Dependence of the minimum direct gap of GaInO3 (Cm) on biaxial strain in the (010) plane

Calculations with PBEsol in the unnamed plane-wave code are used to locate the biaxial strain in the (010) plane at which the minimum direct gap of GaInO3 (Cm) equals 1.553 eV to within 0.009 eV. Runs are available only at -2.4, -1.6, -0.8 and 0 %.

We begin at 0 % and obtain 1.492 eV.

With the first run at an end of the range and its result too low, the remaining candidates lie on one side. -0.8 % is run next and gives 1.558 eV.

This meets the target of 1.553 eV within the allowed deviation. No further runs are needed.

Linear interpolation between the runs places the exact value of 1.553 eV at about -0.739 %.